Search among crystals of space group P4/mmm that contain fluorine for a given Fermi velocity

We search 8 crystals of space group P4/mmm that contain fluorine for a Fermi velocity of 9.3 ×10⁵ m/s, within 0.4 ×10⁵ m/s. One candidate is calculated at a time, with PBE in GPAW. The mean atomic mass is already known for each candidate:

```
candidate  mean atomic mass (u)
Pb2SbF                      139
NaCuF2                       31
CuGePF                       47
CuPbPF                       80
AuHF2                        59
CuSnPF                       58
LiHF2                        11
VClF2                        31
```

The search relies on a rule for crystals of space group P4/mmm that contain fluorine. From earlier results, those with a higher mean atomic mass mostly show a higher Fermi velocity. First candidate: VClF2. Result: 1.7 ×10⁵ m/s. Too low. We pick a candidate with a higher mean atomic mass, CuPbPF (80 u). The result is 9.5 ×10⁵ m/s. This crystal meets the target of 9.3 ×10⁵ m/s. The search ends here.